# KLaTi2O6 (Amm2): transverse strain controlled by strain along [001] under uniaxial stress

We look for the strain along [001] under uniaxial stress that brings the transverse strain of KLaTi2O6 (Amm2) to -0.13 %, within 0.03 %, using PBE calculations in GPAW. The accessible settings are limited to -2, -1, +1 and +2 %.

First run: -2 %, giving 0.33 %.

So far the value is too high, and a crystal that is stretched in one direction usually shrinks across it. Hence the next run uses +1 %. Result: -0.13 %. The result is close enough to -0.13 %, and the search is complete after two runs.